## The maximum atomic spin moment of crystals of two elements and the search for a given value

Using PBEsol in VASP 6.6.1, I calculated the maximum atomic spin moment for one candidate at a time, to find which of 16 crystals of two elements reaches 1.691 μB within 0.100 μB. The calculations used crystal structures that had previously been relaxed with PBE. The following table gives the density of states near the Fermi level of the candidates, taken from earlier calculations.

| candidate | structure | DOS within 0.2 eV of the Fermi level (states/eV per atom) |
|---|---|---|
| Cr3S4 | C2/m | 0.4 |
| CoAg | R-3m | 1.1 |
| Ni3Ru | R-3m | 1.7 |
| Fe2Ni | P-3m1 | 1.3 |
| Fe3Si | Fm-3m | 0.8 |
| FeGe | P6/mmm | 0.8 |
| Cu2Ru3 | P-3m1 | 1.5 |
| VO2 | rutile | 0.5 |
| FeRu | R-3m | 1.2 |
| Cr2Te3 | R-3 | 0.3 |
| CoAu | P4/mmm | 1.3 |
| Ni3Pt2 | I4/mmm | 1.7 |
| MnFe3 | P2/m | 1.1 |
| Co3Cu | C2/m | 1.1 |
| VPt3 | Cu3Au type | 1.1 |
| CoRu | C2/m | 1.3 |

In earlier results for crystals of two elements, the densities of states near the Fermi level and maximum atomic spin moments mostly move in opposite directions, a higher density of states near the Fermi level going with a smaller maximum atomic spin moment. I used this when choosing among the candidates. For MnFe3, the first candidate, the result was 2.195 μB. This value is too high. A higher density of states near the Fermi level was called for, so I chose CoAu, at 1.3 states/eV per atom, which gave 1.768 μB. That result identifies the crystal I was looking for, and no further candidates were examined.